# The hunt for a set band gap among crystals that contain zinc

Calculations with PBEsol in VASP 6.6.1 are made one candidate at a time, to find which of 15 crystals that contain zinc has a band gap of 3.7 eV, within 0.2 eV.

Previous calculations supply the formation energy for all of the candidates, collected here.

```
candidate,structure,formation energy (eV/atom)
K2Zn2O3,P2_1/c,-1.426
Zn2TeSe,R-3m,-0.270
Mg3Zn2S5,C2/m,-1.100
Zn3Cd2Te4Se,R3m,-0.415
Zn3Ga2Pt3,Pmm2,-0.384
Zn3TeN4,Pmn2_1,0.144
NaZnN,half-Heusler,0.202
Sc4ZnAs4S,R3m,-0.782
MgZn2CdSe2S2,P2,-0.824
CaZn2Cu3,Cmmm,-0.185
LiZnAlF6,P312,-3.021
Na2Zn2CS,P4mm,-0.048
Mg2ZnP2,I4/mmm,-0.316
Mg5ZnS6,C2/m,-1.326
Mg3ZnS4,P-6m2,-1.202
```

Earlier results for crystals that contain zinc show that those with a higher formation energy mostly have a smaller band gap, which helps guide the choice.

1. The first candidate is Zn2TeSe, and its band gap comes out as 0.0 eV.
2. To bring the value up, a crystal with a lower formation energy is chosen: K2Zn2O3, at −1.426 eV/atom. It gives 1.5 eV.
3. Below the target, then. Next in line is LiZnAlF6, chosen for its lower formation energy of −3.021 eV/atom, and it gives 5.6 eV.

In the end, no crystal turned up. Between −3.021 eV/atom and −1.426 eV/atom is where the formation energy of the sought crystal ought to fall, according to both the rule behind the search and the values obtained so far, but every candidate not yet tried lies outside that band. The best near miss was LiZnAlF6, at 5.6 eV.